Finding the biaxial strain in the (0001) plane that gives WMoSeS3 (P3m1) the right mean nearest-neighbour distance

To settle which biaxial strain in the (0001) plane yields a mean nearest-neighbour distance of 2.4299 Å for WMoSeS3 (P3m1), within 0.0010 Å, a series of rev-vdW-DF2 calculations was run in CP2K. Runs are available at -1.6, -0.8, 0, +0.8 and +1.6 % and at no other settings.

The first run, at 0 %, gives 2.4387 Å.
So far the result is too high. Physics offers a guide here: stretching a crystal usually moves its atoms apart. Following that hint, the next run uses -0.8 % and yields 2.4333 Å.
On a linear estimate, the target lies at about -1.30 %. The nearest setting that can be used is -1.6 %, and it gives 2.4280 Å.
No available setting delivers the target of 2.4299 Å within the tolerance. It lies between the results of the neighbouring settings -1.6 % and -0.8 %, of which -1.6 % is closer at 2.4280 Å. Drawing a straight line between those two results suggests the target would be met at around -1.31 %.

Here is the full set of runs, in the order in which they were performed.

```
strain (%)  mean nearest-neighbour distance (Å)
0                                        2.4387
-0.8                                     2.4333
-1.6                                     2.4280
```